The aim is to find the strain along [001] under uniaxial stress at which the mean nearest-neighbour distance of MnFeCo5Pt (Pmmm) reaches 2.43 Å, within 0.01 Å. Calculations with PBEsol in GPAW are used to answer this. Calculations are available only at the settings -3.6, -2.4, -1.2 and 0 %.

At 0 %, the first calculation yields 2.47 Å. The value so far is too high. Since stretching a crystal usually moves its atoms apart, the next run used -2.4 %, which gave 2.43 Å. This meets the target of 2.43 Å within the tolerance, and the search concludes after two runs.